# Search for a target formation energy among crystals that contain barium

The aim is a crystal among 11 crystals that contain barium whose formation energy is -3.476 eV/atom, within 0.100 eV/atom. The formation energy is obtained with PBEsol in SIESTA for one candidate after another.

Earlier calculations provide the volume per atom of all candidates. They are listed here.

```
candidate     structure  volume per atom (Å³)
BaSr2Zr2SnO9       Cmmm                14.111
BaSrZr2O6         Fm-3m                14.411
Ba2CuHgO4        P4/mmm                17.629
BaLu2Ta           P-6m2                27.105
BaMg2As2          P-3m1                26.794
Ba2SrHfTi2O9       Cmmm                12.959
BaZn2Si2           Imm2                19.907
BaSi2            P6/mmm                24.510
BaPt          NiAs type                29.284
Ba3In2O6         I4/mmm                17.367
BaNbSbO6           P312                15.682
```

Among crystals that contain barium, a larger volume per atom has mostly gone with a higher formation energy in earlier results. The search uses this to pick the next candidate. BaSr2Zr2SnO9 comes first and gives a formation energy of -3.187 eV/atom. With the value too high, the next candidate is Ba2SrHfTi2O9, with a smaller volume per atom (12.959 Å³). It yields -3.457 eV/atom. This is the crystal that was looked for, and the search ends.